The task is to find which of 11 crystals of two elements has a shear modulus of 67.77 GPa, within 1.00 GPa. The shear modulus is calculated for one candidate at a time with MEAM in LAMMPS 22 Jul 2025.

Values of mean nearest-neighbour distance for each candidate, from earlier calculations, are listed below.

| candidate | mean nearest-neighbour distance (Å) |
|---|---|
| Ni3Cu4 (C2/m) | 2.51 |
| Cu6Pt (C2/m) | 2.55 |
| Co3Cu4 (R-3m) | 2.52 |
| Co5Pd3 (P-6m2) | 2.53 |
| Cu5Pt (P2/m) | 2.56 |
| Co2Cu (P-3m1) | 2.50 |
| NiCu3 (Cu3Au type) | 2.54 |
| Ni5Pd2 (C2/m) | 2.57 |
| Fe2Ni (I4/mmm) | 2.52 |
| MnCo3 (Pmmm) | 2.50 |
| FeCo8 (I4/mmm) | 2.47 |

Earlier results for crystals of two elements show that those with a larger mean nearest-neighbour distance mostly have a lower shear modulus. This guides the choice of candidates.

First run: Fe2Ni, with a shear modulus of 60.90 GPa.

Since the value is below the target, Co2Cu is chosen next for its smaller mean nearest-neighbour distance of 2.50 Å. It yields 70.24 GPa.

A linear estimate from the last two results gives a mean nearest-neighbour distance of roughly 2.51 Å. The closest remaining candidate is Ni3Cu4 (2.51 Å), with a result of 67.69 GPa.

Ni3Cu4 meets the target with 67.69 GPa, after three runs.